Among 11 crystals that contain zinc, one with an effective electron mass of 0.06 mₑ within 0.01 mₑ is the goal. We compute the effective electron mass candidate by candidate with PBEsol in VASP 6.6.1.

Earlier calculations supply the minimum direct gap for all candidates, and the table below lists them.

| candidate | structure | minimum direct gap (eV) |
|---|---|---|
| ZnAl4CdO8 | Cm | 1.984 |
| ZnTe | P6_422 | 0.451 |
| ZnCd3Se4 | P3m1 | 0.553 |
| NaZnHBr2 | Pmmm | 2.347 |
| ZnAgPS4 | I-4 | 2.382 |
| Mg2Zn2Te3S | Cm | 1.058 |
| Mg3ZnSe4 | R-3m | 1.230 |
| Mg4ZnHgO6 | P-3m1 | 1.171 |
| Zn2AgBO4 | I-42m | 1.244 |
| Mg3ZnO4 | R-3m | 3.285 |
| Zn3BeSe4 | R3m | 1.648 |

For crystals that contain zinc, earlier results link a larger minimum direct gap to a larger effective electron mass in most cases, and the search relies on this link.

First in line is Zn2AgBO4, with a calculated effective electron mass of 0.27 mₑ. Too high, so we pick a crystal with a smaller minimum direct gap. The choice is ZnTe, at 0.451 eV, which gives 0.05 mₑ. With this result, the search has found the crystal it looks for.